The task is to find, among 13 crystals that contain germanium, one whose formation energy is -2.55 eV/atom to within 0.10 eV/atom. Each candidate is calculated in turn with PBE in CP2K. The table below lists the volume per atom of each candidate, taken from earlier calculations.

```
candidate    structure  volume per atom (Å³)
SiGeO4            Imm2                 19.13
Ge2BiSbSe5          Cm                 28.74
SiGe7Sn2          Imm2                 26.02
Ni3PdSi2Ge2         Pm                 13.82
Si5Ge5SnC           Cm                 20.98
HfSi2GeO8           P1                 10.27
CdRh2Ge3          Fmm2                 17.23
VSiGe             I4mm                 13.97
Si3Ge4Sn          Pmm2                 23.84
Ti2V2Si3Ge        Fmm2                 14.46
GeSb2Te2Se2       Pmm2                 31.60
Ge2PbC3           P3m1                 14.64
HfSi2GeO8       P222_1                 10.71
```

We can use what is known about crystals that contain germanium. In earlier results, those with a larger volume per atom mostly had a higher formation energy, and we choose the next candidate accordingly. We start with HfSi2GeO8 (P222_1). Its formation energy is -2.42 eV/atom. Since we are above the target, we move to a smaller volume per atom. The candidate is HfSi2GeO8 (P1) (10.27 Å³), and it gives -2.49 eV/atom. That is within the tolerance, so this crystal is the one we wanted.